### Locating a crystal with a set shear modulus among crystals of the CsCl type

Which of 10 crystals of the CsCl type has a shear modulus of 85.1 GPa, within 4.0 GPa? The shear modulus is calculated with WC in SIESTA, one candidate at a time.

Values of the mean nearest-neighbour distance, taken from earlier calculations, are listed for all candidates.

| candidate | mean nearest-neighbour distance (Å) |
|---|---|
| CsBr | 3.6561 |
| VMn | 2.4640 |
| CuPd | 2.5636 |
| YAg | 3.0945 |
| WMo | 2.7295 |
| TaNb | 2.8452 |
| LuAg | 3.0278 |
| ScRu | 2.7498 |
| FeRh | 2.5791 |
| NbW | 2.7856 |

Among crystals of the CsCl type, those with a larger mean nearest-neighbour distance have mostly had a lower shear modulus in earlier results, and the search uses this.

VMn is calculated first and gives 131.1 GPa. Too high. Next is a crystal with a larger mean nearest-neighbour distance: TaNb, at 2.8452 Å. It gives 49.8 GPa. The last two results, joined by a straight line, suggest a mean nearest-neighbour distance of about 2.6797 Å. The nearest candidate still available is WMo at 2.7295 Å. It gives 144.5 GPa. Following a linear estimate, the target should lie at a mean nearest-neighbour distance of about 2.8021 Å. No remaining crystal is closer to this than NbW, at 2.7856 Å. Its result is 86.7 GPa. This is within the tolerance, and the search stops at this crystal after four runs.